At which biaxial strain in the (0001) plane does the in-plane stress of FeRuBi2O6 (R3) reach 3.3 GPa, within 0.4 GPa? This is determined by calculations with PBE in VASP. No settings other than -1.6, -0.8, +0.8 and +1.6 % were considered in the calculations.

A first run is made at -0.8 %. It gives -1.7 GPa. The next run used +0.8 %, which gave 1.8 GPa. This setting was chosen on the side indicated by physics, since more stretching needs more tensile stress and the preceding value was too low. A straight line through the last two runs reaches the target at about +1.49 %. The nearest available setting is +1.6 %, which gives 3.5 GPa. The deviation from the target is within the tolerance. The search was therefore closed.